# Biaxial strain in the (0001) plane and the mean nearest-neighbour distance of SiGeN2 (R3m)

Target: a mean nearest-neighbour distance of 1.8213 Å ± 0.0010 Å for SiGeN2 (R3m). Setting varied: biaxial strain in the (0001) plane. Method: LDA in SIESTA. Runs are available only at -2, -1, 0, +1 and +2 %.

Run 1 at 0 %: 1.8114 Å. Because stretching a crystal usually moves its atoms apart, a value that is too low calls for a move toward +1 %. That run gives 1.8183 Å. The last step went the right way but not far enough, so the next run is at +2 %. It gives 1.8252 Å. The target of 1.8213 Å lies between the results for the neighbouring settings +1 % and +2 %, but neither is within the tolerance. The closest is +1 %, with 1.8183 Å. A straight line between the two results reaches the target at about +1.4 %.